So, for Ga3InB4O12 (R32): which biaxial strain in the (0001) plane brings its minimum direct gap to 2.73 eV, to within 0.02 eV? We'll work it out with PBE, using ABINIT 10.8.3. The runs are limited to -2.4, -1.6, -0.8 and 0 %, with nothing in between.

At 0 %, the result is 2.60 eV. Here the first run already used the outermost setting and landed too low. With only one side left to try, we take −1.6 %, and the result is 2.78 eV.

A linear estimate based on the last two runs says about −1.16 %. The nearest setting we have is −0.8 %, giving 2.70 eV. Neither −1.6 % nor −0.8 % gets within the tolerance of the target, even though 2.73 eV falls between their results and there is no setting in between. Of the two, −0.8 % comes closest, at 2.70 eV. Drawing a line between them, we'd expect to reach the target near −1.10 %.